## Target minimum direct gap: a search through crystals of three elements

This search covers 17 crystals of three elements. It looks for a minimum direct gap of 2.877 eV, within 0.300 eV. Each run is an mBJ calculation in VASP for a single candidate. Structures were not relaxed in this step. They had been relaxed beforehand with PBEsol. For each candidate, the mean atomic mass is already known. It is given below.

| candidate | structure | mean atomic mass (u) |
|---|---|---|
| Na3Ca2Cl7 | I4/mmm | 33.11 |
| LaLuO3 | R-3c | 72.38 |
| ZrGe3O8 | Cm | 36.43 |
| Y2TeSe2 | I-4m2 | 92.67 |
| Mg2SnO4 | spinel | 33.05 |
| Fe3RuSi4 | R3 | 47.62 |
| MgSiO3 | C2/c | 20.08 |
| RbLiF2 | C2/c | 32.60 |
| Ca6HfO8 | Fm-3m | 36.46 |
| Na2CdSe2 | Ibam | 63.27 |
| BaTiO3 | P4mm | 46.64 |
| GaInP2 | P-4m2 | 61.62 |
| Al2GaSb3 | Imm2 | 81.49 |
| Mg3Zn5O8 | Cm | 32.99 |
| ZrTeO4 | Cmmm | 47.14 |
| Mg2Zn3O5 | Imm2 | 32.47 |
| Hg2SeS | P3m1 | 128.05 |

Earlier results for crystals of three elements show a trend. Those with a higher mean atomic mass mostly have a smaller minimum direct gap. This guides the choice of candidates.

1. The first candidate is Mg3Zn5O8. Its minimum direct gap comes out as 3.330 eV.
2. The value lies above the target. So the next candidate should have a higher mean atomic mass. ZrGe3O8 is chosen, at 36.43 u. Its result is 4.510 eV.
3. Against expectation, ZrGe3O8 moved the result away from the target. The mean atomic mass does not explain everything. Since the value is too high, Fe3RuSi4 follows. Its mean atomic mass of 47.62 u is higher. The calculation gives 0.361 eV.
4. By a straight line through the last two points, the target needs a mean atomic mass of about 40.83 u. Of the remaining crystals, Ca6HfO8 is closest with 36.46 u. It yields 5.806 eV.
5. A straight line through the last two results puts the target at a mean atomic mass of about 42.46 u. Among those left, BaTiO3 comes nearest, at 46.64 u. It gives 3.150 eV.

The condition is fulfilled by this crystal. No further candidates are examined.